To find a crystal among 12 crystals that contain lithium whose maximum zone-centre phonon frequency without LO shift equals 426.8 cm⁻¹ within 9.0 cm⁻¹, we calculated the maximum zone-centre phonon frequency without LO shift candidate by candidate using PET-MAD-S 1.6 in UPET.

For each candidate, the volume per atom obtained in earlier calculations is given in the table below.

```
candidate    structure  volume per atom (Å³)
LiCdCu2       P6_3/mmc                 14.85
Li2GaPd          F-43m                 13.80
LiBC5             Amm2                  8.81
Li2PbF6           P321                 11.85
Cs2LiLaCl6      P4/mmm                 31.50
SrLi2Ta2S7      I4/mmm                 20.08
LiInCuS3          Imm2                 18.81
Na2LiSb3S6        P2/m                 20.85
Li2La           P6/mmm                 26.54
SrLi2Ta2Se7     I4/mmm                 22.88
Li2AuSb          F-43m                 17.53
LiCdPdSn         F-43m                 17.49
```

Earlier results for crystals that contain lithium link a larger volume per atom to a lower maximum zone-centre phonon frequency without LO shift in most cases, and this tendency served as a guide in choosing among them.

We began with Li2PbF6, for which the calculation yields 535.7 cm⁻¹.

As the value lies above the target, the search continued with Li2GaPd, which has a larger volume per atom of 13.80 Å³ and gives 421.0 cm⁻¹.

The crystal thus meets the target of 426.8 cm⁻¹ within the tolerance and is the one the search was aimed at.